Searching crystals that contain hafnium for a given linear thermal expansion coefficient at 300 K

The aim is to find, among 11 crystals that contain hafnium, one with a linear thermal expansion coefficient at 300 K of 4.24 ×10⁻⁶/K, within 0.20 ×10⁻⁶/K. Candidates are calculated one by one with PBEsol in VASP.

From earlier calculations, the formation energy is known for every candidate:

| candidate | formation energy (eV/atom) |
|---|---|
| Hf2SiGeS2 (P-4m2) | −1.215 |
| ZrHfCo4Si4 (Cmmm) | −0.866 |
| HfSiO4 (I4_1/amd) | −3.321 |
| Hf3Ge (Pm-3n) | −0.282 |
| Sc3HfB8 (P6/mmm) | −0.946 |
| HfNb3C4 (Pm-3m) | −0.746 |
| HfPtSi (Pnma) | −1.177 |
| HfGeO4 (I4_1md) | −2.626 |
| HfAlCu2 (Heusler) | −0.349 |
| HfSi2SnO8 (Cmmm) | −2.608 |
| Mg2HfB6 (R-3m) | −0.388 |

Among crystals that contain hafnium, a higher formation energy has mostly gone with a larger linear thermal expansion coefficient at 300 K in earlier results. The choice follows this trend.

For Mg2HfB6, the first candidate, the linear thermal expansion coefficient at 300 K comes out as 6.70 ×10⁻⁶/K.

Above the target. Hf2SiGeS2 has a lower formation energy, −1.215 eV/atom, and gives 8.31 ×10⁻⁶/K.

Contrary to the guide, Hf2SiGeS2 moves the result away from the target. Other factors besides the formation energy matter here. The search continues. Since the value is too high, HfGeO4 is tried next for its lower formation energy of −2.626 eV/atom. It gives 4.31 ×10⁻⁶/K.

This is the crystal that was looked for, so the search ends.